### Selection of a crystal by Drude plasma energy from crystals of space group P6/mmm

One candidate at a time, PBEsol calculations in the unnamed plane-wave code give the Drude plasma energy of 12 crystals of space group P6/mmm, until one reaches 4.803 eV within 0.200 eV.

From earlier calculations, the candidates have the following volumes per atom.

```
candidate  volume per atom (Å³)
Ti                         16.5
TaB2                        9.0
YC2                         9.7
In2Ni3Sb                   16.8
SrPd5                      18.1
SrGe2                      24.9
NbB2                        9.1
CaPt5                      17.8
Cu2W                       12.7
SrGa2Ag3                   20.2
VB2                         7.7
ZrP2                       15.9
```

For crystals of space group P6/mmm, earlier results show that a larger volume per atom mostly goes with a lower Drude plasma energy, and the choice of candidates follows this. We start with VB2, which gives 6.168 eV. This is too high, so a crystal with a larger volume per atom is next: Cu2W, at 12.7 Å³. It gives 4.633 eV. This crystal satisfies the target within tolerance and is the one sought.